For CdSe (wurtzite), the pressure is varied until the band gap comes within 0.01 eV of 0.53 eV, with each setting calculated in VASP at the PBEsol level. The available settings are limited to 0, 1, 2 and 3 GPa, and no runs are possible at other values.

At 3 GPa, a value of 0.64 eV is obtained in the first run. The first run was made at the extreme setting of the range, and the value obtained there was too high. Only settings on one side remain, so 1 GPa is run next. It gives 0.57 eV. The last two runs are joined by a straight line, which meets the target at roughly -0.1 GPa. A run at 0 GPa, the nearest available setting, yields 0.53 eV. The search therefore ends, the target of 0.53 eV having been reached within the tolerance after three runs.

The table below lists each run described above, in the order of execution.

| pressure (GPa) | band gap (eV) |
|---|---|
| 3 | 0.64 |
| 1 | 0.57 |
| 0 | 0.53 |